## Volume per atom of TiCo3 (Cu3Au type) as a function of strain along [111] under uniaxial stress

Using PBEsol in the unnamed plane-wave code, runs at several settings of the strain along [111] under uniaxial stress are made until the volume per atom of TiCo3 (Cu3Au type) lies within 0.010 Å³ of 11.249 Å³. The available settings are limited to -0.75, 0, +0.75 and +1.5 %.

We start at 0 %, which gives 11.152 Å³. So far the value is too low. The next setting, +0.75 %, is chosen on the side indicated by the fact that stretching a crystal usually gives it more volume, and it gives 11.219 Å³. Moving further in the same direction, to +1.5 %, gives 11.274 Å³. Between the adjacent settings +0.75 % and +1.5 % the result crosses 11.249 Å³, but neither run is within the tolerance. Of the two, +1.5 % comes closest with 11.274 Å³. Interpolating linearly, the target would be reached near +1.16 %.